The aim is to find which of 8 crystals of space group Pnma has an effective hole mass of 2.21 mₑ, within 0.07 mₑ. The effective hole mass is calculated for one candidate at a time with PBE in the unnamed plane-wave code.

Values of band gap from earlier calculations are collected for all candidates in the following table.

| candidate | band gap (eV) |
|---|---|
| SrCaSn | 0.3 |
| CaH2 | 3.0 |
| SrHgO2 | 0.5 |
| LiMnAsO4 | 0.7 |
| SrF2 | 7.0 |
| SrCaGe | 0.5 |
| FeHO2 | 0.5 |
| CaF2 | 7.5 |

Among crystals of space group Pnma, a larger band gap has mostly come with a larger effective hole mass in earlier results. The search used this to decide which candidate to try.

For the first candidate, SrCaGe, the result is 0.40 mₑ. The result is below the target, so we choose a crystal with a larger band gap, namely SrF2 (7.0 eV). It gives 2.27 mₑ. The result matches the target of 2.21 mₑ within the tolerance, so this crystal is the one sought.